The question here is at which strain along [11-20] under uniaxial stress the mean nearest-neighbour distance of SiSn (R3m) reaches 2.5593 Å, within 0.0005 Å. We answer it with calculations using PBE in VASP 6.6.1. Keep in mind that runs exist for -2.25, -1.5, -0.75 and 0 % only.

A first calculation at -0.75 % yields 2.5561 Å. At this point the result is too low. It is known that stretching a crystal usually moves its atoms apart. The search therefore continues with 0 %, and the value becomes 2.5593 Å. The result lies within the tolerance, and no further runs are needed.